Which pressure gives Al3AsP2 (P3m1) the wanted mean nearest-neighbour distance

Here is how I found the pressure at which Al3AsP2 (P3m1) has a mean nearest-neighbour distance of 2.358 Å, to within 0.002 Å. All runs were done with LDA in GPAW. The settings open to us are 0, 1, 2 and 4 GPa, and no other values can be run.

At 0 GPa, the first calculation came out at 2.367 Å. The value so far was too high, and since pressure usually brings the atoms closer together, the next setting had to lie on the side that corrects this. I chose 2 GPa, which gave 2.350 Å. A linear estimate from the last two runs gives roughly 1.1 GPa, and since 1 GPa is the nearest available setting, I ran that and obtained 2.358 Å. Since this lies within the tolerance, the search was complete after three runs.